# Finding the pressure that gives Ba2SiO4 (Pnma) a chosen lattice parameter c

Using r2SCAN+D3(BJ) in the unnamed code, we search for the pressure at which the lattice parameter c of Ba2SiO4 (Pnma) comes to 10.0601 Å, allowing a deviation of 0.0100 Å. We can run the calculation only at 0, 1.5, 3 and 6 GPa.

The search opens with a run at 0 GPa. It yields 10.2029 Å. The value so far is too high. Since pressure usually shortens the lattice parameters, the next run moves to 1.5 GPa, which gives 10.1319 Å. A linear estimate from the last two runs places the target near 3.0 GPa. We run at 3 GPa, the closest available setting, and obtain 10.0634 Å. With this value inside the tolerance, the search stops. It takes three runs in all.